Targeting a prescribed lattice parameter a of SiGeO4 (P2_12_12) via the pressure

The target is a lattice parameter a of 4.15 Å ± 0.01 Å for SiGeO4 (P2_12_12). The pressure is varied and each setting is evaluated with PET-OMAD-S in UPET. Calculations are available only at the following settings: 0, 2, 4 and 8 GPa.

The first run, at 0 GPa, gives 4.20 Å. It is known that pressure usually shortens the lattice parameters. As the value so far is too high, the search moves to 2 GPa, which gives 4.19 Å. A linear fit to the two most recent results places the target near 10.0 GPa. At 8 GPa, the nearest setting available, the result is 4.15 Å. The target of 4.15 Å is thus reached within tolerance after three runs.